We ask at which biaxial strain in the (001) plane the density of states near the Fermi level of CaPd2As2 (I4/mmm) reaches 0.45 states/eV per atom, within 0.01 states/eV per atom. We answer this with r2SCAN calculations in GPAW 26.7.0. Calculations are available only at -4.5, -3, -1.5 and 0 %.

The initial setting is 0 %. It yields 0.37 states/eV per atom. Starting from the end of the range gives a value that falls short of the target. All remaining settings lie on one side. The next choice is -1.5 %, giving 0.38 states/eV per atom.

The last step approached the target without reaching it. We push on to -3 % and obtain 0.41 states/eV per atom. We draw a straight line through the last two results. It reaches the target at about -5.0 %. At -4.5 %, the nearest option, we obtain 0.46 states/eV per atom. With this result inside the tolerance, the search stops.